Goal: find the biaxial strain in the (0001) plane at which Si4SnC5 (R3m) has a band gap of 1.82 eV within 0.03 eV, using LAK calculations in VASP. Runs are possible only at -1.5, 0, +1.5 and +3 %.

At 0 %, the first run gives 1.50 eV.

With the value below target and no direction yet known, a run at +1.5 % follows and yields 1.68 eV.

By a linear estimate, the target lies at about +2.7 %. Running at the nearest setting, +3 %, yields 1.81 eV.

The target of 1.82 eV is met within the tolerance, and the search is complete after three runs.

Run log, in chronological order:

| strain (%) | band gap (eV) |
|---|---|
| 0 | 1.50 |
| 1.5 | 1.68 |
| 3 | 1.81 |